**Pressure as a route to a target basal-plane lattice thermal conductivity at 300 K in KLiSe (P4/nmm)**

Calculations with PBEsol in VASP 6.6.1 are used to find at which pressure the basal-plane lattice thermal conductivity at 300 K of KLiSe (P4/nmm) comes to 8.75 W/(m K), within 0.20 W/(m K). Runs could be performed at 0, 1.5, 3 and 4.5 GPa and at no other settings.

At 0 GPa, the first run yields 4.21 W/(m K). With the first run placed at the extreme end of the range and its result too low, the search could only move in one direction. 1.5 GPa was therefore tried next, giving 5.81 W/(m K). Drawing a straight line through the last two results puts the target near 4.3 GPa, so the next run is at 4.5 GPa, the closest setting available. It gives 8.76 W/(m K). The result falls within the tolerance, which concluded the search.